Question: at which share of Sc replaced by Ga does the density of Sc3AlO6 (R3) reach 4.391 g/cm³, within 0.090 g/cm³? Answered by calculations with PBE in VASP 6.6.1. Given: calculations can be carried out at 0, 33.3, 66.7 and 100 % and at no intermediate or further setting.

First result, at 66.7 %, is 4.983 g/cm³. Since the value is too high and one run cannot show the direction, the next run is at 100 %. It gives 5.656 g/cm³. By a straight line through the last two points, the target lies at about 37 %. Next run at 33.3 %, the nearest possible setting, gives 4.446 g/cm³. The target is 4.391 g/cm³, and this result is within the tolerance. Total: three runs.